Task: among 13 crystals that contain sulfur, find one with a longitudinal speed of sound of 3.28 km/s ± 0.20 km/s. Candidates are calculated one by one with PET-MAD-S 1.6 in UPET 0.3.1. For reference, the volume per atom of each candidate, known from previous calculations, is tabulated here.

```
candidate     structure  volume per atom (Å³)
AlGa2InS6            R3                  18.9
MgHg7Se2S6         P3m1                  26.6
ScBS3              R-3c                  19.3
Hg6TeSe3S2           Pm                  29.4
Al2CS              R-3m                  11.9
Ag3SI                R3                  23.9
Mg5TeS4             R3m                  24.6
ZrWS2              Pmm2                  15.9
Cs2CdAu4S4         Ibam                  28.0
MgZn2CdSe2S2      P-42m                  23.3
Cd2HgSeS2          Imm2                  26.7
Mg3Be2Se4S        I-4m2                  21.7
MoTeS             F-43m                  22.5
```

Among crystals that contain sulfur, earlier results indicate that a larger volume per atom mostly goes with a lower longitudinal speed of sound. The choice of candidates was guided by this. For Cs2CdAu4S4, taken first, the longitudinal speed of sound is found to be 2.43 km/s. Too low. Next is MgHg7Se2S6, whose volume per atom is smaller (26.6 Å³). Result: 3.18 km/s. This crystal is the one sought, and the search ends here.